### A search over the pressure for a target density of HfTi6C7 (R-3m)

For HfTi6C7 (R-3m), the density depends on the pressure. The aim is a density of 6.45 g/cm³, within 0.01 g/cm³. We calculate it with MACE-MPA-0 in MACE. Only the settings 0, 4, 8 and 12 GPa can be computed. Values between them are not available.

The search starts at 4 GPa, which gives 6.28 g/cm³. So far the result is too low. It is known that pressure raises the density. The search therefore moves to 8 GPa. The value there is 6.37 g/cm³. A straight line through the last two runs reaches the target at about 11.6 GPa. The nearest available setting is 12 GPa. It gives 6.45 g/cm³. The result is close enough to 6.45 g/cm³. The search is complete after three runs.